In this example, runs with PBEsol in GPAW are made at different settings of biaxial strain in the (010) plane until the minimum direct gap of Ge2Bi2Te5 (Cm) lies within 0.01 eV of 0.37 eV. For this question, the available settings are -1, 0, +1 and +2 % only.

We begin at 0 %, which yields 0.31 eV. The target is higher than this. A second run, at -1 %, is needed to see in which direction to proceed, and it gives 0.26 eV.

A straight line through the last two runs reaches the target at about +1.2 %. The nearest available setting is +1 %, which gives 0.37 eV. Since this value is within the tolerance, no further run is needed. In total, the search took three runs.

The table below lists all runs described above, in the order in which they were made.

```
strain (%),minimum direct gap (eV)
0,0.31
-1,0.26
1,0.37
```